### Screening crystals of space group P-3m1 by their band gap

Here we search 13 crystals of space group P-3m1 for one whose band gap comes to 4.718 eV within 0.200 eV. Calculations with HSE03 in VASP 6.6.1 are run for one candidate at a time. The structures themselves come from an earlier relaxation with PBEsol, not from the method used for the properties. The mean atomic mass is already known for every candidate and is listed in the table below.

| candidate | mean atomic mass (u) |
|---|---|
| CaMg2Bi2 | 101.33 |
| Mg2CdBi2 | 115.80 |
| Mg2ZnO3 | 27.00 |
| TiTl2F6 | 63.40 |
| Gd2SO2 | 75.71 |
| CrCuTe2 | 92.69 |
| Gd2SeO2 | 85.09 |
| CrAuTe2 | 126.04 |
| CrAgTe2 | 103.77 |
| AlInCu2O4 | 41.61 |
| La2SeO2 | 77.76 |
| GaIn2N3 | 56.90 |
| AlGaCu2O4 | 35.97 |

Earlier results for crystals of space group P-3m1 show that those with a higher mean atomic mass mostly have a smaller band gap. We used this to guide our choice of candidates. Our first choice is CrCuTe2, with a calculated band gap of 0.000 eV. That lies below the target, so we move to Mg2ZnO3, which has a lower mean atomic mass of 27.00 u. The calculation gives 4.648 eV. This crystal is therefore the one we set out to find, with 4.718 eV as the target, and no further candidates needed checking.